Target band gap among crystals of three elements

We screen 13 crystals of three elements for a band gap of 7.46 eV, within 0.20 eV, calculating one candidate after another with HSE06@PBE in GPAW. Before the calculations, each structure was relaxed with PBE. The candidates, with their known mean atomic mass:

```
candidate,mean atomic mass (u)
SnPb2O4 (I4/mmm),85.3
MgBe3O4 (I-42m),14.4
CsAu2Cl3 (Cmcm),105.5
Al2GaAs3 (I-4m2),58.1
Al3GaO6 (Cm),24.7
ZrSi3O8 (C2/m),25.3
Li2HfO3 (C2/c),40.1
RbLaO2 (R-3m),64.1
ZrHfS4 (P2_1/m),66.3
BaSnO3 (R32),60.8
Ga3InN4 (P-6m2),47.5
Zr3HfS8 (P1),59.1
GaPO4 (I-4),27.4
```

In crystals of three elements, earlier results link a higher mean atomic mass mostly to a smaller band gap. This trend guides which candidate comes next. The first candidate is Al3GaO6, with a band gap of 5.43 eV. To raise the result, MgBe3O4 is chosen for its lower mean atomic mass of 14.4 u. It gives 7.47 eV. With the target of 7.46 eV met within tolerance, this crystal ends the search. In total, two runs were made.